## Searching crystals that contain thallium for a target longitudinal speed of sound

We search 10 crystals that contain thallium for a longitudinal speed of sound of 2.94 km/s within 0.09 km/s, running PET-OMat-S in UPET 0.3.1 for one candidate after another.

Known values of the mean atomic mass for the candidates:

\begin{tabular}{lrr}
\hline
candidate & structure & mean atomic mass (u) \\
\hline
ScTlSe2 & R-3m & 102 \\
AlTlAsP & Pmm2 & 84 \\
ScTlAg2S4 & I-4 & 74 \\
LaTlO3 & cubic perovskite & 78 \\
AlGa2TlP4 & Pm & 62 \\
Lu3TlC & Pm-3m & 148 \\
GaTlSeS & P4/mmm & 96 \\
Sc6TlSnB2 & Fm-3m & 61 \\
TlSe & I4/mcm & 142 \\
MgZrTlAg & F-43m & 107 \\
\hline
\end{tabular}

Earlier results for crystals that contain thallium show that those with a higher mean atomic mass mostly have a lower longitudinal speed of sound. This guides the choice of the next candidate.

1. The search begins with LaTlO3, whose longitudinal speed of sound is 4.67 km/s.
2. Since the value is too high, we choose MgZrTlAg, whose mean atomic mass is higher at 107 u. The result is 3.47 km/s.
3. That is too high, so a crystal with a higher mean atomic mass comes next: TlSe, with a mean atomic mass of 142 u. It gives 1.98 km/s.

The search was aimed at 2.94 km/s and is now closed without a result. Going by the results and the rule used to pick candidates, the mean atomic mass should lie between 107 u and 142 u. No untried candidate sits in that interval. The best approach came from MgZrTlAg, with 3.47 km/s.